The aim was a mean nearest-neighbour distance of 2.1668 Å for BaTiO3 (cubic perovskite), within 0.0020 Å, by varying the biaxial strain in the (111) plane. Calculations used rigid-ion Morse in LAMMPS. Only -2, -1, 0, +1 and +2 % are available as settings for the runs.

At -1 %, the result is 2.1532 Å.

It is known that stretching a crystal usually moves its atoms apart. The result so far was too low, so the next setting was +1 %. This gave 2.1757 Å.

A straight line through the last two runs points to about +0.2 %. The run at 0 %, the nearest setting, gives 2.1671 Å.

This meets the target within the tolerance. The search required three runs.